Tuning the mean nearest-neighbour distance of Si5Sn2Pb (Cmm2) by biaxial strain in the (001) plane

The aim is to find the biaxial strain in the (001) plane at which the mean nearest-neighbour distance of Si5Sn2Pb (Cmm2) reaches 2.495 Å, within 0.002 Å. This is determined with PET-OMat-S calculations in UPET 0.3.1. Runs are available at -2, -1, 0, +1 and +2 % and at no intermediate or further settings.

A first run at +1 % results in 2.515 Å.

The result so far is too high. Since stretching a crystal usually moves its atoms apart, the next run used -1 %, which gave 2.495 Å.

This is sufficiently close to the target of 2.495 Å, so the search ends after two runs.